The task is to find, among 10 crystals of space group P4/mmm, one with a mean nearest-neighbour distance of 2.4710 Å ± 0.0400 Å. Candidates are calculated one by one with PET-OMat-S in UPET 0.3.1. The mean atomic mass of each candidate is already known:

```
candidate   mean atomic mass (u)
TiGa2Ag                    73.80
Zr2ZnPd                    88.56
LuGa2Pt                   127.37
Rb2CaSnBr6                 80.91
KGdMo2O6                   48.42
GePb3Te4                  150.58
Ga3Co2Ir                   86.54
Mn3FeCo12                  57.99
FeCoNi2                    58.04
ZrHfO4                     55.62
```

For crystals of space group P4/mmm, earlier results link mean atomic mass and mean nearest-neighbour distance. A higher mean atomic mass usually comes with a larger mean nearest-neighbour distance. The next candidate is chosen on this basis. The search starts with ZrHfO4, whose mean nearest-neighbour distance is 2.2021 Å. The result is below the target, so a crystal with a higher mean atomic mass comes next. This is Rb2CaSnBr6, with 80.91 u. Its result is 3.1262 Å. By a straight line through the last two results, the target lies near a mean atomic mass of 62.98 u. FeCoNi2 comes closest among the rest (58.04 u) and gives 2.4696 Å. This is the crystal sought. The search took three runs.